To find the biaxial strain in the (001) plane for which the volume per atom of MgZn5O6 (Cm) equals 11.898 Å³ within 0.030 Å³, we run a series of SevenNet-0 calculations in SevenNet 0.13.0. Runs can be carried out at -3.6, -2.4, -1.2 and 0 % but not in between or beyond these settings.

At 0 %, the starting point, the result is 12.380 Å³. It is well established that stretching a crystal usually gives it more volume. With the current value too high, the sensible next choice is -2.4 %, and it yields 12.052 Å³. A straight line through the last two runs reaches the target at about -3.5 %. The nearest available setting is -3.6 %, which gives 11.880 Å³. This is close enough to the target of 11.898 Å³, within the tolerance, and the search ends after three runs.